This search looks for the biaxial strain in the (110) plane that brings the volume per atom of Cu3AsSe4 (I-42m) to 21.78 Å³, within 0.02 Å³, using r2SCAN in VASP 6.6.1. We can run at 0, +0.5, +1 and +1.5 %, nothing in between.

First run at 0 % gives 21.41 Å³. Stretching a crystal usually gives it more volume. With the current value too low, that points to +1 %, which gives 21.65 Å³. A straight line through the last two runs reaches the target at about +1.54 %. The nearest available setting is +1.5 %, which gives 21.77 Å³. Close enough to 21.78 Å³, and the search stops here.